The pressure is varied until the mean nearest-neighbour distance of CuBiSeO (P4/nmm), calculated with PBE in VASP 6.6.1, lies within 0.004 Å of 2.417 Å. The choice is limited to 0, 4, 8 and 16 GPa, since runs are possible only there.

Starting at 0 GPa, the value is 2.440 Å. 4 GPa comes next and gives 2.416 Å. It was chosen because the value so far is too high and pressure usually brings the atoms closer together. This meets the target of 2.417 Å within the tolerance after two runs. Interpolation between the runs puts exactly 2.417 Å at about 3.83 GPa.